**Picking out one of the crystals of space group Pna2_1 with a given formation energy**

We have 8 crystals of space group Pna2_1 and want the one whose formation energy is −0.371 eV/atom, within 0.090 eV/atom. Each candidate gets its own MACE-MPA-0 calculation in MACE, one after another. The earlier calculations give us the mean nearest-neighbour distance of every candidate, as the table shows:

```
candidate  mean nearest-neighbour distance (Å)
MgSiP2                                    2.32
ZnP2                                      2.25
ZnSiN2                                    1.83
ScGaN2                                    2.00
TiZnO3                                    1.91
MgSiAs2                                   2.44
Sc2O3                                     2.03
AlCuO2                                    1.86
```

Earlier results for crystals of space group Pna2_1 show that a larger mean nearest-neighbour distance mostly goes with a higher formation energy, and we use that to pick the next candidate. Beginning with ZnSiN2, we get a formation energy of −0.844 eV/atom. The value is too low. The next choice is therefore TiZnO3, which has a larger mean nearest-neighbour distance of 1.91 Å, and its result is −2.472 eV/atom. For TiZnO3 the rule of thumb fails, and the result drifts away from the target. So the mean nearest-neighbour distance isn't everything, and we carry on. We're below the target, so we pick MgSiP2, whose mean nearest-neighbour distance of 2.32 Å is larger. That gives −0.442 eV/atom. So this is the crystal we were looking for.